Exercise: searching crystals that contain thorium for a wanted elastic constant C33

Exercise: which of 10 crystals that contain thorium has an elastic constant C33 of 115.74 GPa, within 6.00 GPa? The elastic constant C33 is calculated with PBEsol in the unnamed code, one candidate at a time.

We already know the mean nearest-neighbour distance of every candidate from earlier calculations. The values are as follows.

| candidate | structure | mean nearest-neighbour distance (Å) |
|---|---|---|
| Th2AlH4 | I4/mcm | 2.1856 |
| ThFe2Si2 | I4/mmm | 2.4341 |
| Th2GaH4 | I4/mcm | 2.1954 |
| ThSb2 | P4/nmm | 3.1538 |
| Th2InH4 | I4/mcm | 2.2075 |
| ThSi2 | I4_1/amd | 2.6224 |
| Th2Cu | I4/mcm | 2.9710 |
| ThAl8Ni4 | I4/mmm | 2.5862 |
| ThNi2P2 | P4/nmm | 2.4357 |
| ThCu2Si2 | P4/nmm | 2.5228 |

Earlier results for crystals that contain thorium show that those with a larger mean nearest-neighbour distance mostly have a lower elastic constant C33. We use this to choose the next candidate.

First we calculate Th2GaH4. This gives 206.93 GPa. This is too high. So we pick a crystal with a larger mean nearest-neighbour distance: ThSi2, with 2.6224 Å. It gives 170.48 GPa. The value exceeds the target. Next is Th2Cu, with a larger mean nearest-neighbour distance, namely 2.9710 Å. The calculation gives 116.00 GPa. The search ends here, since this crystal is the one we looked for.